Here we ask which of 11 crystals of space group C2 that contain phosphorus comes within 0.060 g/cm³ of a density of 4.151 g/cm³. Calculations with r2SCAN in the unnamed code are run for one candidate after another.

We already know the mean atomic mass of all candidates, as the following table shows.

```
candidate      mean atomic mass (u)
Cd2Ge2AsP3                     67.2
Al3Ga2InSb4P2                  73.7
Zn3SiGe2P6                     46.3
Cd2Ge2Sb3P                     95.8
Al3Ga2P5                       37.5
Ga3AsP2O12                     29.9
Cd2Sn2AsP3                     78.8
Zn2Ge2Sb3P                     84.0
Cd2Si2AsP3                     56.1
Ga4Cu2P2Se3S                   61.4
AlGa2In3Sb4P2                  88.3
```

For crystals of space group C2 that contain phosphorus, earlier results point to a simple trend: the mean atomic mass and the density tend to rise together, so a higher mean atomic mass mostly means a higher density. That trend guides our choice. The first candidate is Al3Ga2P5, and its density comes out at 3.048 g/cm³. The result is below the target. We therefore move to a higher mean atomic mass and try Cd2Ge2AsP3 (67.2 u), which gives 4.829 g/cm³. A straight line through the last two results puts the target at a mean atomic mass of about 55.9 u. Of the candidates left, Cd2Si2AsP3 comes nearest (56.1 u), and it gives 4.258 g/cm³. The value lies above the target, so we turn to Zn3SiGe2P6, whose mean atomic mass of 46.3 u is lower. It comes out at 3.937 g/cm³. At this point the search has run out of candidates. Based on what we have computed and on the rule we followed, a crystal with a mean atomic mass between 46.3 u and 56.1 u is what we need, yet no untried candidate has one. Of everything computed in four runs, Cd2Si2AsP3 came closest with 4.258 g/cm³.